Which biaxial strain in the (0001) plane gives CrTe (NiAs type) a density of 7.130 g/cm³, to within 0.010 g/cm³? PBEsol runs in VASP settle this. Only the settings -3, -2, -1 and 0 % are available for runs.

At -2 % the first run gives 7.287 g/cm³. So far the value is too high, and stretching a crystal usually lowers its density. Hence the next run uses -1 %. Result: 7.210 g/cm³.

Drawing a straight line through the last two results puts the target near 0.0 %. The run at 0 %, the nearest setting, gives 7.136 g/cm³. This lies within the tolerance of the target, so no further run is needed. Total: three runs.